Calculations with PBEsol in GPAW are used to determine the pressure at which LiAgSe3C (Cc) attains a lattice parameter a of 10.617 Å, to within 0.020 Å. The search is confined to the settings 0, 1.5, 3 and 6 GPa, since these are the only ones at which a run can be made.

A first calculation at 0 GPa yields 10.809 Å. It is known that pressure usually shortens the lattice parameters. With the current value too high, this fixes the side on which the search must continue, and the run with 3 GPa returned 10.619 Å. That is close enough to 10.617 Å, so no further run is needed.